Screening films with (100) faces that contain germanium for a set ionisation energy

Among 11 films with (100) faces that contain germanium, we are looking for one whose ionisation energy is 4.25 eV, to within 0.10 eV. Each candidate is calculated in turn with PBE in GPAW. For each candidate, the band gap is already known from earlier calculations. The values are collected in the following table.

```
candidate            crystal structure                    film  band gap (eV)
Si3GeC2(100)                        C2                  10.2 Å          0.214
Ge5C(100)                         Imm2                   3.8 Å          0.741
TiGeO4(100)                       Cmmm                  13.0 Å          1.628
Si2Ge(100)                       I-4m2         5.9 Å, H-capped          1.483
Sr3Cd3Ge3Te8S4(100)                  –  13 Å, S at the surface          0.804
Sc2GeTe3Se(100)                   Imm2                   8.7 Å          0.499
MgGeO3(100)                       C2/m                  11.6 Å          1.575
HfPtGe2(100)                    Pmn2_1                   3.9 Å          0.000
SrCdGeTe4(100)                   P-42m                  21.0 Å          0.283
SiGe(100)                         Pnma        19.6 Å, H-capped          0.393
MgGeN2(100)                     Pna2_1                   8.3 Å          1.268
```

Earlier results for films with (100) faces that contain germanium show that those with a larger band gap mostly have a higher ionisation energy as well. We use this to guide the choice among the candidates.

Our first calculation is for Si2Ge(100), with a result of 4.79 eV. The result is above the target. We therefore move to a smaller band gap and try MgGeN2(100) (1.268 eV), which gives 4.84 eV. MgGeN2(100) did not behave as the rule of thumb suggested: its result moved away from the target. So the band gap is not the whole story, and we keep searching. We are too high, which points to a crystal with a smaller band gap. With 0.804 eV, Sr3Cd3Ge3Te8S4(100) fits, and it gives 5.35 eV. Here the rule of thumb did not hold, since Sr3Cd3Ge3Te8S4(100) moved the result away from the target. The band gap is only part of the picture, and the search continues. We are too high, which points to a crystal with a smaller band gap. With 0.214 eV, Si3GeC2(100) fits, and it gives 4.81 eV. We are too high, which points to a crystal with a smaller band gap. With 0.000 eV, HfPtGe2(100) fits, and it gives 4.15 eV. This is the crystal we were looking for.